Which of 13 crystals that contain yttrium has a formation energy of −1.689 eV/atom, within 0.100 eV/atom? The formation energy is calculated with PBE in VASP 6.6.1, one candidate at a time.

Each candidate comes with its mean atomic mass, which is already known:

```
candidate   structure  mean atomic mass (u)
YScAl2O6       P2_1/c                 28.38
Ho2YCo2Si3       Cmcm                 77.61
Y3MnCo2      I4_1/amd                 73.25
YAl8Fe4        I4/mmm                 40.63
YInPdO4          I4mm                 53.45
YMg3ZnFe         Cmmm                 47.17
LaYRu6B4       P6/mmm                 73.12
Y3Ag2          P4/mbm                 96.49
YIn8Ni4        I4/mmm                 95.56
YCrB3C           Pbam                 30.89
YMnO3        P6_3/mmc                 38.37
YSc2BiO6        P-6m2                 48.38
LuYAl2O6        P-3m1                 41.38
```

The choice of candidate rests on a trend from earlier results for crystals that contain yttrium. Those with a higher mean atomic mass mostly show a higher formation energy.

1. For the first candidate, YSc2BiO6, the result is −2.927 eV/atom.
2. This is too low, so the next candidate has a higher mean atomic mass: LaYRu6B4, at 73.12 u. It gives −0.421 eV/atom.
3. From a straight line through the two latest results, the target lies at a mean atomic mass of roughly 60.60 u. We take YInPdO4, with 53.45 u, and obtain −1.753 eV/atom.

This crystal is the one sought, and the search ends.